## Which of the crystals of space group Pmm2 has the required minimum direct gap

Among 9 crystals of space group Pmm2, we want the one whose minimum direct gap lies within 0.090 eV of 1.052 eV. We calculate the minimum direct gap for one candidate at a time with PBE, using CP2K 2026.2. The table below lists the formation energy of each candidate, taken from earlier calculations.

| candidate | formation energy (eV/atom) |
|---|---|
| Ba2ZrTiO6 | -3.179 |
| ScTaPb2O6 | -2.401 |
| BaMgTi2O6 | -2.918 |
| BaTi2PbO6 | -2.699 |
| YSc3In2N6 | -1.138 |
| BaTiH2S2 | -0.918 |
| AlIn3SbP3 | -0.272 |
| Ba2HfTiO6 | -3.263 |
| KLaHf2O6 | -3.328 |

Among crystals of space group Pmm2, a higher formation energy has mostly gone with a smaller minimum direct gap in earlier results, and this guides which candidate to try next. The calculation for ScTaPb2O6, our first candidate, returns 2.672 eV. Since the value is too high, the next choice is BaTiH2S2, whose formation energy of -0.918 eV/atom is higher. It yields 0.673 eV. The last two results, joined by a straight line, indicate a formation energy of about -1.199 eV/atom. The next candidate is therefore YSc3In2N6, whose formation energy of -1.138 eV/atom is closest, and the calculation gives 1.108 eV. This is close enough to the target, and the search among the candidates ends here after three runs.